CoSn2 (I4/mcm): finding the share of Sn replaced by Pb that gives a chosen bulk modulus

At what share of Sn replaced by Pb does the bulk modulus of CoSn2 (I4/mcm) reach 84 GPa, within 2 GPa? Calculations with PET-OMat-S in UPET answer this question. Only the settings 25, 50, 75 and 100 % can be computed.

At 100 %, the calculation yields 48 GPa. With the first run at the edge of the range and its value too low, one side of the range is closed. The next run is at 75 %. Its value is 63 GPa. A straight line through the last two runs reaches the target at about 40 %. The nearest available setting is 50 %, and it gives 74 GPa. The last two runs define a straight line. It meets the target at roughly 27 %, so the next run is at 25 %. The value is 85 GPa. At 25 %, the value of 85 GPa lies within the tolerance. The search ends after four runs.